# A search among bromine-doped crystals for a chosen change in volume per atom

Among 9 bromine-doped crystals, I wanted to find one with a change in volume per atom of −1.69 %, allowing 0.20 %. Rather than calculating all of them, I computed the change in volume per atom with PBE in the unnamed plane-wave code for one candidate after another. Earlier calculations provide the distance to the site's neighbours of every candidate, and I collect them here.

| candidate | crystal structure | defect | mean distance to neighbours (Å) |
|---|---|---|---|
| Na4Li2MnCl8 | I4/mmm | Br-doped, cell of 30 atoms | 2.85 |
| Zn2SeS | P-4m2 | Br-doped, cell of 32 atoms | 2.73 |
| YPd3I2N2 | Cc | Br-doped, cell of 32 atoms | 2.74 |
| Mg4TeSe3 | R3m | Br-doped, −3% biaxial strain in the (0001) plane, cell of 32 atoms | 2.78 |
| CdHg2Te2Se | P3m1 | Br-doped, cell of 24 atoms | 3.12 |
| Cd6Te2SeS3 | P31m | Br-doped, cell of 36 atoms | 3.01 |
| NaSc2AgTe4 | P4/mmm | Br-doped, cell of 32 atoms | 3.11 |
| CaTe | rock salt | Br-doped, cell of 32 atoms | 3.25 |
| BaIF | P4/nmm | Br-doped, cell of 24 atoms | 4.00 |

For bromine-doped crystals, previous results indicate that the change in volume per atom is mostly smaller when the distance to the site's neighbours is larger. This tells me which candidate to take next.

I began with Br-doped YPd3I2N2, for which the change in volume per atom comes out as −0.80 %.

This is too high, so I turned to a crystal with a larger distance to the site's neighbours: Br-doped Na4Li2MnCl8, whose distance to the site's neighbours is 2.85 Å. It gives 1.52 %.

Contrary to expectation, Br-doped Na4Li2MnCl8 moves the result away from the target. The distance to the site's neighbours is thus only a partial guide, but I keep to the search. As the value is too high, I went on to Br-doped CaTe, whose distance to the site's neighbours of 3.25 Å is larger. The calculation gives −1.03 %.

Since the value exceeds the target, the next candidate should have a larger distance to the site's neighbours. I chose Br-doped BaIF (4.00 Å) and obtained −1.62 %.

This crystal is the one sought, and four runs were enough to find it.